For Li3N (P6/mmm), the biaxial strain in the (0001) plane giving a volume per atom of 11.237 Å³ (within 0.030 Å³) is determined by PBEsol calculations in Quantum ESPRESSO 7.5. Results can be obtained for -1, 0, +1 and +2 %, but not for intermediate or other settings.

The run at 0 % comes first and gives 10.841 Å³. Because stretching a crystal usually gives it more volume, a value that is too low points to the next setting, +1 %. It gives 11.047 Å³. A straight line through the last two runs reaches the target at about +1.9 %. The nearest available setting, +2 %, gives 11.256 Å³. This lies within the tolerance, and the search is complete.

Summary of all runs in order of execution:

| strain (%) | volume per atom (Å³) |
|---|---|
| 0 | 10.841 |
| 1 | 11.047 |
| 2 | 11.256 |